Among 9 crystals of four elements, the aim is one with a minimum direct gap of 3.48 eV, within 0.07 eV. Candidates are calculated one after another with r2SCANh in VASP. The crystal structures had been relaxed with PBEsol before these calculations.

The mean atomic mass of each candidate is already known and is listed below.

```
candidate           mean atomic mass (u)
HfTiPb2O6 (Amm2)                    73.7
NaLaTi2O6 (P4/mmm)                  35.4
GaAgHg2Te4 (I-4)                   136.1
Na2LiScF6 (Fm-3m)                   21.2
YScInN3 (P3m1)                      48.5
BaSrTi2O6 (Imm2)                    41.7
SrTi2PbO6 (Imm2)                    48.7
ZrHfTi2O8 (Imm2)                    41.1
KAlAgF5 (Pmmm)                      33.6
```

The choice of candidates rests on earlier results for crystals of four elements: those with a higher mean atomic mass mostly have a smaller minimum direct gap.

First candidate: YScInN3, giving 3.15 eV.

The result is below the target, so I took BaSrTi2O6, with a lower mean atomic mass of 41.7 u. It gives 3.24 eV.

That is too low, so the next candidate has a lower mean atomic mass: NaLaTi2O6, at 35.4 u. It gives 3.48 eV.

This is the crystal I was looking for, so the search ends here.